Among 12 nickel-doped crystals, we seek one whose gap between filled and empty levels equals 0.23 eV within 0.05 eV, evaluating the candidates one after another with r2SCAN in the unnamed code.

Earlier calculations provide the change in volume per atom for every candidate, as summarised below.

```
candidate   crystal structure                      defect  change in volume (%)
Ge                   P6_3/mmc  Ni-doped, cell of 32 atoms                -1.110
CdGeP2                  I-42d  Ni-doped, cell of 32 atoms                -1.252
AlGa3P4                 P-43m  Ni-doped, cell of 32 atoms                -0.951
Li6BrClO2              P4/mmm  Ni-doped, cell of 30 atoms                 0.495
LiSiBO4                   I-4  Ni-doped, cell of 35 atoms                 4.891
BaCu2O2              I4_1/amd  Ni-doped, cell of 30 atoms                -0.124
MgAl2O4                  Cmcm  Ni-doped, cell of 70 atoms                 0.197
LiAuF6                    R-3  Ni-doped, cell of 32 atoms                -2.548
La3Au3Bi4               I-43d  Ni-doped, cell of 40 atoms                -0.945
CuPN2                   I-42d  Ni-doped, cell of 64 atoms                -0.077
Mg2ZnCd3O6                 Cm  Ni-doped, cell of 24 atoms                -3.129
CdSiP2                  I-42d  Ni-doped, cell of 40 atoms                -2.276
```

Since earlier results for nickel-doped crystals show a larger change in volume per atom mostly accompanying a larger gap between filled and empty levels, the search among them relied on this tendency.

1. Starting with Ni-doped MgAl2O4, the calculated gap between filled and empty levels is 1.02 eV.
2. The result is above the target, so Ni-doped LiAuF6, with a smaller change in volume per atom of -2.548 %, is calculated next and gives 0.06 eV.
3. From the last two results, a linear estimate suggests a change in volume per atom of about -2.062 %. Among the remaining crystals, Ni-doped CdSiP2 (-2.276 %) lies nearest and gives 0.24 eV.

That places it within the tolerance, and the search concludes after three runs.